This section determines, by PBEsol calculations in GPAW 26.7.0, the share of Te replaced by Se that brings the formation energy of Li2AlGaTe4 (Pc) to −0.8228 eV/atom with a tolerance of 0.0200 eV/atom. Only the settings 0, 37.5, 50, 75 and 100 % are available for these runs.

At 75 %, the starting point, the result is −0.8735 eV/atom. That is too low, but which way to go is not yet known from one run. A trial at 37.5 % gives −0.7463 eV/atom.

The last two points, joined by a straight line, meet the target at around 60 %. Taking the nearest available setting, 50 %, the result is −0.7835 eV/atom. No setting meets the tolerance. The target of −0.8228 eV/atom lies between the results for the neighbouring settings 50 % and 75 %, but neither is close enough. The nearer is 50 %, at −0.7835 eV/atom. A straight line between the two results reaches the target at about 61 %.